Target: an ionisation energy of 6.5 eV for SnSe2 (single layer), within 0.1 eV, reached by adjusting the biaxial strain in its plane. Method: PBEsol, in VASP 6.6.1. Calculations are available only at the following settings: 0, +1.5, +3 and +6 %.

We begin at 0 %, which yields 6.0 eV. At the outer end of the range, the first run fell short of the target. This leaves one direction open, and the protocol continues with +3 %. The value obtained there is 6.2 eV. A linear estimate from the last two points puts the target near +7.5 %, so the run is made at +6 %, the closest setting available, and gives 6.4 eV. The target is reached at +6 %, where the calculation gives 6.4 eV. In all, three runs were made.